Goal: find which of 13 crystals of space group R-3 that contain fluorine has a longitudinal speed of sound of 4.19 km/s, within 0.08 km/s. Candidates are calculated one at a time with PBEsol in VASP 6.6.1.

The mean atomic mass of each candidate is already known:

| candidate | mean atomic mass (u) |
|---|---|
| AlInF6 | 32 |
| GaInF6 | 37 |
| LiBiF6 | 41 |
| ZnPdF6 | 36 |
| LiAsF6 | 24 |
| LiPF6 | 19 |
| AlGaF6 | 26 |
| CdSnF6 | 43 |
| NaPF6 | 21 |
| MgPdF6 | 31 |
| CsNbF6 | 42 |
| CsSbF6 | 46 |
| RbPF6 | 29 |

In earlier results for crystals of space group R-3 that contain fluorine, the longitudinal speed of sound is mostly lower where the mean atomic mass is higher. This is used to pick candidates. We start with GaInF6. Its longitudinal speed of sound comes out as 3.81 km/s. The result is below the target, so the next candidate has a lower mean atomic mass. AlInF6, at 32 u, gives 4.20 km/s. This crystal fits the target within tolerance, so the search stops here.